# Maximum atomic spin moment of Ba2ZrVS6 (P-3m1) as a function of biaxial strain in the (11-20) plane

At which biaxial strain in the (11-20) plane does the maximum atomic spin moment of Ba2ZrVS6 (P-3m1) reach 0.50 μB, within 0.01 μB? We answer this with PBE calculations in VASP. Runs are restricted to -1.5, -0.75, 0, +0.75 and +1.5 %, and no other settings can be requested.

The search begins at +0.75 %, with a result of 0.54 μB.

The result lies above the target. To find the direction, a second run at +1.5 % follows, giving 0.60 μB.

A linear estimate from the last two points puts the target near +0.25 %. We run at 0 %, the closest setting, and get 0.50 μB.

With this result inside the tolerance, the search is complete.

The table below lists all runs described above, in the order in which they were made.

| strain (%) | max. spin moment of an atom (μB) |
|---|---|
| 0.75 | 0.54 |
| 1.5 | 0.60 |
| 0 | 0.50 |